Task: find the share of N replaced by P at which the mean nearest-neighbour distance of BN (wurtzite) reached 1.99 Å, within 0.02 Å. Calculations were run with GFN1-xTB in tblite. Only the settings 0, 33.3, 66.7, 83.3 and 100 % were available for runs.

The first run, at 83.3 %, gave 1.82 Å. Too low. With only one point the direction was not known, so a second run followed at 100 %, giving 1.98 Å. The search ended here, since the result was inside the tolerance. Total: two runs.